# Selection of a crystal by formation energy from crystals of space group R3

Among 12 crystals of space group R3, the search looks for a formation energy of -2.0058 eV/atom, allowing 0.0700 eV/atom. Each candidate is calculated separately with PBE in Quantum ESPRESSO 7.5. Candidates, with their mean atomic mass as already known:

<table>
<tr><th>candidate</th><th>mean atomic mass (u)</th></tr>
<tr><td>YAl3O6</td><td>26.58</td></tr>
<tr><td>Sc3Ga2InN6</td><td>39.43</td></tr>
<tr><td>MgZnSi2O6</td><td>24.18</td></tr>
<tr><td>YGa3O6</td><td>39.41</td></tr>
<tr><td>YIn3O6</td><td>52.94</td></tr>
<tr><td>Nb2PbO6</td><td>54.33</td></tr>
<tr><td>Al3InO6</td><td>29.18</td></tr>
<tr><td>LiSn2SbO6</td><td>46.21</td></tr>
<tr><td>Ta3Co2WMo3</td><td>125.82</td></tr>
<tr><td>AlRu2BiO6</td><td>53.41</td></tr>
<tr><td>Mn3CrO6</td><td>31.28</td></tr>
<tr><td>LuIn3O6</td><td>61.54</td></tr>
</table>

The search is guided by earlier results for crystals of space group R3, in which a higher mean atomic mass mostly came with a higher formation energy. The calculation for YAl3O6 comes first and yields -3.0435 eV/atom. Below target, so the next candidate is LuIn3O6, with a higher mean atomic mass of 61.54 u. It gives -2.0314 eV/atom. This matches -2.0058 eV/atom within the tolerance. The search ends here.